The question for this part of the work was at what pressure the mean nearest-neighbour distance of Pd2Si (P6_3/mmc) comes to 2.5175 Å, within 0.0030 Å. We answered it with PET-OMAD-S calculations in UPET. The calculations could only be carried out at 0, 5, 10, 15 and 20 GPa, so the answer has to be read from these settings.

The search opened with a run at 10 GPa, which gave 2.4848 Å. Since pressure usually brings the atoms closer together, and the value found so far was too low, the search shifted to 5 GPa, where the result was 2.5019 Å. Drawing a straight line through the two most recent results puts the target near 0.4 GPa. We therefore chose 0 GPa, which is as close as the settings allow, and found 2.5155 Å. The result matches the target of 2.5175 Å within the tolerance, and with three runs made the search was finished.